Calculations with r2SCAN in the unnamed code are used to identify which of 9 crystals that contain tin has a Debye temperature of 327.03 K, to within 10.00 K. They are done one candidate at a time. For all candidates, the mean atomic mass is known in advance:

| candidate | structure | mean atomic mass (u) |
|---|---|---|
| SiGe6Sn4C | Cm | 79.23 |
| SnSiO4 | F-43m | 35.13 |
| CuSnPF | P4/mmm | 58.06 |
| Zn2SnO4 | spinel | 44.78 |
| Si3Sn | P3m1 | 50.74 |
| Mg2SiSnN4 | I-4 | 31.43 |
| ZrGe2SnO8 | P-1 | 40.27 |
| FeSn | CsCl type | 87.28 |
| SiSn | C2/m | 73.40 |

For crystals that contain tin, earlier results indicate that a higher mean atomic mass mostly goes with a lower Debye temperature, and the choice of candidates is guided by this.

For CuSnPF, taken first, the result is 340.63 K. The result exceeds the target. The next candidate therefore has a higher mean atomic mass: SiSn (73.40 u), which gives 335.81 K. This agrees with the target of 327.03 K within the tolerance, which identifies the crystal sought after two runs.